Which of these 10 crystals that contain nitrogen reaches a minimum direct gap of 6.774 eV? A miss of up to 0.060 eV is allowed. We compute the minimum direct gap of one candidate after another, using r2SCAN+rVV10 in VASP. The calculations used structures already relaxed with a different method, PBE. We start from the mean atomic mass, which is known for all candidates:

```
candidate          mean atomic mass (u)
YSc4N5 (I4/m)                     33.88
GeSn5N8 (Pm)                      55.59
Sc4InN5 (R-3m)                    36.47
YAlGa2N4 (Pm)                     38.92
Cd2SiSnN4 (Pc)                    53.46
SiGe5N8 (F-43m)                   35.95
AlNO4 (I-4)                       17.50
Sc8AlGaN10 (R-3m)                 29.82
Hf5SnN8 (F-43m)                   80.23
ScInN2 (C2/m)                     46.95
```

Earlier results for crystals that contain nitrogen show a pattern. Those with a higher mean atomic mass mostly have a smaller minimum direct gap. This guides our choice. ScInN2 comes first. Its minimum direct gap is 1.855 eV. This is below the target. Next comes Sc8AlGaN10, whose mean atomic mass is lower: 29.82 u. It gives 1.549 eV. Sc8AlGaN10 does not follow the rule of thumb. Its result is further from the target. Other things besides the mean atomic mass matter, so we press on. A lower mean atomic mass should bring the value up. So we try AlNO4, at 17.50 u. The result is 6.804 eV. That is the crystal we wanted. It took three runs.